The aim is to find, among 15 crystals that contain manganese, one whose volume per atom equals 12.61 Å³ within 0.30 Å³. Candidates are calculated one at a time with optB86b-vdW, using VASP 6.6.1. The mean atomic mass, known beforehand for all candidates, is given in the table below.

| candidate | structure | mean atomic mass (u) |
|---|---|---|
| Mn3Al | I4/mmm | 47.9 |
| MnFeNi2Ge2 | P-6m2 | 62.2 |
| MnFePd6 | P4/mmm | 93.7 |
| MnMo | CsCl type | 75.4 |
| Mn3GaCo3Ge | P4mm | 60.5 |
| MnGaPt | P6_3/mmc | 106.6 |
| MnCuSb | half-Heusler | 80.1 |
| Mn3SnC | Pm-3m | 59.1 |
| MnPdSb | half-Heusler | 94.4 |
| MnPt | CsCl type | 125.0 |
| MnAl | CsCl type | 41.0 |
| Mn3GaCo3Sn | P4mm | 66.3 |
| MnFe | CsCl type | 55.4 |
| MgMnBi | half-Heusler | 96.1 |
| Mn2Ni | P4/nmm | 56.2 |

Among crystals that contain manganese, a higher mean atomic mass mostly goes with a larger volume per atom, according to earlier results. The search uses this trend.

1. We start with MnFe, which gives 10.84 Å³.
2. Being below the target, the result calls for a higher mean atomic mass. The next candidate, Mn3GaCo3Sn at 66.3 u, gives 12.55 Å³.

This crystal meets the target, and no further candidates are examined.